Question: at what strain along [001] under uniaxial stress does the volume per atom of WMoSe4 (Pmmn) reach 19.43 Å³, within 0.03 Å³? I answered this with PBE+D3(BJ) calculations in the unnamed code. Only -4.5, -3, -1.5 and 0 % can be run, and nothing in between.

At 0 % the result is 19.80 Å³. The last value is too high, and stretching a crystal usually gives it more volume. The next setting is therefore -1.5 %, with a result of 19.61 Å³.

From a linear estimate the target lies at about -2.9 %, so next is -3 %, the closest available. It gives 19.42 Å³. That is within the tolerance of the target, so the search stops here after three runs.